Which of 11 crystals that contain oxygen has a mean nearest-neighbour distance of 2.0678 Å, within 0.0100 Å? The mean nearest-neighbour distance is calculated with SevenNet-0 in SevenNet, one candidate at a time. The table below gives the mean atomic mass of each candidate, known in advance.

```
candidate	structure	mean atomic mass (u)
CoSnBi2O6	R3	69.16
NbBiO4	P-4m2	60.98
BaCa3O	Pm-3m	54.71
Zr3HfO8	P2	48.35
ZnSiO3	Ibam	28.29
TaAlO4	Cmc2_1	45.32
MgZnCd4O6	Cm	52.94
NaFeAsO4	Pnma	31.11
Zr2HfSiO8	C222	43.08
Hf2TiSnC2O2	Pm	72.45
Li2PdPbO4	I-4m2	48.94
```

Previous results for crystals that contain oxygen suggest a link: a higher mean atomic mass mostly comes with a larger mean nearest-neighbour distance. The choice of candidates follows this.

For a start, TaAlO4 is taken. Its mean nearest-neighbour distance is 1.8519 Å.

Too low. The search moves to a higher mean atomic mass and takes BaCa3O (54.71 u). Its result is 2.8539 Å.

A straight line through the last two results puts the target at a mean atomic mass of about 47.34 u. Of the remaining candidates, Zr3HfO8 comes nearest, with 48.35 u, and gives 2.0625 Å.

That matches the target of 2.0678 Å, so this is the crystal sought. The search stops here.